I look for a formation energy of -1.4576 eV/atom, within 0.0200 eV/atom, among 10 crystals that contain boron. Each candidate is calculated separately with PBE in Quantum ESPRESSO 7.5.

The mean nearest-neighbour distance of every candidate is already known from earlier calculations. I list them here.

```
candidate  structure  mean nearest-neighbour distance (Å)
TaReB           Fmmm                               2.3916
Fe3CoB4         Imm2                               1.9611
ScBN2            R3m                               1.7082
YScBN3          P3m1                               2.1490
Sc2InBN4        P2/m                               1.7649
AlB3SbP3        Amm2                               2.0845
Mg2HfB6         R-3m                               2.0152
ZrRu3B2       P6/mmm                               2.2943
Sc3NiBC3          Cm                               1.8854
Hg2B2O5          P-1                               1.5148
```

Earlier results for crystals that contain boron show that those with a larger mean nearest-neighbour distance mostly have a higher formation energy. I use this to choose candidates. First candidate: Fe3CoB4. Result: -0.3601 eV/atom. Too high. Moving to a smaller mean nearest-neighbour distance, the next choice is Hg2B2O5 (1.5148 Å), which yields -1.4537 eV/atom. This crystal meets the target. Done after two runs.